Which of 9 crystals that contain calcium has a maximum zone-centre phonon frequency without LO shift of 512.5 cm⁻¹, within 20.0 cm⁻¹? We answer this by calculating the maximum zone-centre phonon frequency without LO shift with PBEsol in the unnamed code, one candidate after the other.

Earlier calculations give the volume per atom of each candidate, listed in the table below.

```
candidate           structure  volume per atom (Å³)
Ca3SnSe4                 Pmmm                 25.81
CaSnO3       cubic perovskite                 12.99
CaWO4                  I4_1/a                 12.79
SrCaO2                  P-3m1                 14.99
BaCaSO                   Cmcm                 22.64
CsCaBr3              P6_3/mmc                 36.32
Ca3Ag3SbAs2             P-62m                 21.61
Ca6SeS5                 P-62m                 23.16
CaCuBi                   Pnma                 23.03
```

To choose the next candidate, the workflow relies on earlier results for crystals that contain calcium: in these, a larger volume per atom mostly comes with a lower maximum zone-centre phonon frequency without LO shift.

First up is CsCaBr3, with a result of 280.7 cm⁻¹. That is too low, so the next candidate has a smaller volume per atom: Ca3SnSe4, with 25.81 Å³. It gives 216.5 cm⁻¹. Against the rule of thumb, Ca3SnSe4 takes us further from the target. Clearly other factors matter besides the volume per atom, so the search continues. Since the value is too low, we pick SrCaO2, whose volume per atom is smaller at 14.99 Å³. The calculation gives 512.1 cm⁻¹. Since this matches 512.5 cm⁻¹ within the tolerance, the search ends with this crystal.